## Which of the crystals that contain strontium meets a target bulk modulus

Calculations with PBEsol in GPAW search 10 crystals that contain strontium for a bulk modulus of 30 GPa, within 6 GPa, one candidate at a time. Previous calculations fix the formation energy of every candidate. The table below gathers these results.

```
candidate  structure  formation energy (eV/atom)
SrZrSeO2      P4/mmm                       -2.59
Sr2InPO6       Fm-3m                       -2.36
BaSrTe2O6         Pm                       -2.00
Sr2SnPbO6      Fm-3m                       -1.98
SrB6           Pm-3m                       -0.44
Sr2PCl          R-3m                       -1.71
Cs5Sr2Sb3     I4/mmm                       -0.61
SrLi2Ga2      I4/mmm                       -0.28
SrCaTi2O6      Fm-3m                       -3.20
SrMgSi        P4/nmm                       -0.43
```

Among crystals that contain strontium, a higher formation energy mostly goes with a lower bulk modulus, as earlier results show. The search uses this to pick candidates.

1. The first candidate is SrMgSi, and its bulk modulus is 45 GPa.
2. The value lies above the target, and SrLi2Ga2, with a higher formation energy of -0.28 eV/atom, comes next. The calculation yields 32 GPa.

This meets the target of 30 GPa, so this crystal is the one sought.